**Which crystal fits? A target band gap among crystals of space group C2**

We search 9 crystals of space group C2 for a band gap of 0.824 eV, within 0.040 eV. Each candidate needs its own calculation. These use LDA in GPAW 26.7.0. The crystal structures were relaxed beforehand with HSE06. The following table gives the known mean atomic mass of every candidate.

| candidate | mean atomic mass (u) |
|---|---|
| ZnSiSbAs | 72.54 |
| CaCu2GeSe2S2 | 57.73 |
| MgCu2GeSe2S2 | 55.76 |
| Na2BiSbO4 | 55.09 |
| AlGa3In6P10 | 61.74 |
| Al3GaIn6P10 | 57.47 |
| In2Ag2TeSe3 | 101.24 |
| ZnCuAgSnSe4 | 83.92 |
| Cu2GePbSe2S2 | 78.62 |

Earlier results for crystals of space group C2 show a trend. Those with a higher mean atomic mass mostly have a smaller band gap. We use this to choose the next candidate.

Al3GaIn6P10 is calculated first. Its band gap is 1.023 eV.

Too high. We move to a higher mean atomic mass and choose AlGa3In6P10 (61.74 u). The result is 0.804 eV.

The value agrees with 0.824 eV within the tolerance. So this crystal is the one we wanted.